Tuning the band gap of AlGa2As3 (P3m1) through the biaxial strain in the (0001) plane

The task is to find the biaxial strain in the (0001) plane at which AlGa2As3 (P3m1) has a band gap of 1.486 eV, within 0.040 eV. Calculations with PBE0, run in PySCF, provide the answer. The structures themselves come from an earlier relaxation with PBEsol. The available runs cover -1.5, 0, +1.5 and +3 % and nothing in between.

Starting from -1.5 %, the calculation gives 2.263 eV.
The search began at one boundary of the settings, where the value proved too high. Moving to the only side left, it tries +1.5 % and finds 1.830 eV.
A linear estimate from the last two results points to about +3.9 %. We run the nearest available setting, +3 %, and get 1.501 eV.
This result falls inside the tolerance, and the search stops here.